Using VASP with PBE+D3(BJ), we search for the biaxial strain in the (0001) plane at which ZrHfSe4 (P-3m1) has a maximum zone-centre phonon frequency without LO shift of 246.43 cm⁻¹, to within 0.90 cm⁻¹. Runs can be done at -1, 0, +1 and +2 %, but not at any setting in between or beyond.

A first calculation at +1 % yields 252.94 cm⁻¹. That is too high, and one run does not show which way to go, so a second run is made at -1 %. It gives 264.39 cm⁻¹. A linear estimate from the last two runs points to about +2.1 %. We use +2 %, the nearest setting we can run, and obtain 246.88 cm⁻¹. This result is close enough, so no further runs are needed.